**Which biaxial strain in the (110) plane gives Si2Sn (I-4m2) the wanted strain normal to the plane**

The question for Si2Sn (I-4m2) is which biaxial strain in the (110) plane gives a strain normal to the plane of 1.5 % within 0.2 %. Runs with PET-MAD-S 1.6 in UPET settle it. Calculations can be done at -1.6, -0.8, +0.8 and +1.6 % only, which sets the resolution of the answer.

At +1.6 %, the first result is -1.5 %. The value so far is too low. Since a crystal that is stretched in a plane usually gets thinner across it, the next run moves to +0.8 %. It gives -0.8 %. Drawing a straight line through the last two points gives about -1.83 %. The nearest setting we can use, -1.6 %, yields 1.5 %. With 1.5 % at -1.6 %, the target of 1.5 % is met after three runs.